### Pressure as a control on the volume per atom of Ti2TaNbCo8 (R3m)

Which pressure gives Ti2TaNbCo8 (R3m) a volume per atom of 11.872 Å³, within 0.020 Å³, is the question here, and calculations with PBEsol in GPAW settle it. Only the settings 0, 2.5, 5 and 7.5 GPa enter the calculations, so the answer must come from among them.

Starting at 0 GPa, we find 12.033 Å³. The value so far is too high. Since pressure lowers the volume per atom, the search moves to 5 GPa, which gives 11.804 Å³. From the last two runs, a linear estimate gives about 3.5 GPa. The nearest setting we can use is 2.5 GPa, which yields 11.915 Å³. Between the adjacent settings 2.5 GPa and 5 GPa, the result passes through 11.872 Å³, but neither setting comes within the tolerance. Of the two, 2.5 GPa lies closer, giving 11.915 Å³. Interpolating linearly, the target corresponds to roughly 3.5 GPa.